**Finding the biaxial strain in the (001) plane at which Ge2CO2 (I-4m2) has the required band gap**

This section looks for the biaxial strain in the (001) plane at which the band gap of Ge2CO2 (I-4m2) is 1.42 eV, within 0.01 eV. All runs use PBE+D3 in CP2K 2026.2. The accessible settings are limited to -0.5, 0, +0.5 and +1 %, and no intermediate values can be run.

At +1 %, the first run gives 1.30 eV. With the first run at the end of the available range and its result too low, all remaining candidates lie on one side. 0 % is tried next and gives 1.38 eV.

A straight line through the last two runs reaches the target at about -0.50 %. The nearest available setting is -0.5 %, which gives 1.42 eV. Here the result falls within the tolerance, which concludes the search.